Finding the pressure that gives HgI (I4/mmm) a chosen effective hole mass

Runs with r2SCAN+D3(BJ) in GPAW 26.7.0 are used to find the pressure that brings the effective hole mass of HgI (I4/mmm) to 0.45 mₑ, within 0.01 mₑ. Calculations are available only at 0, 1, 2 and 3 GPa.

A first run at 2 GPa yields 0.40 mₑ. This is too low, and one run does not show which way to go, so a second run follows at 1 GPa. It gives 0.45 mₑ. The search therefore ends, since the result is within the tolerance.